This search looks for the biaxial strain in the (001) plane that gives Mg4Te3Se (Cm) a volume per atom of 32.03 Å³. The tolerance is 0.05 Å³. Each run uses PBEsol in SIESTA. Only -1.5, 0, +1.5 and +3 % can be used. Other settings are not available for runs.

A first calculation at 0 % gives 31.73 Å³. So far the result is too low. Since stretching a crystal usually gives it more volume, the search moves to +1.5 %. That run gives 32.06 Å³. The target is met. The search ends here, after two runs. Interpolated between the runs, the value would be exactly 32.03 Å³ at about +1.36 %.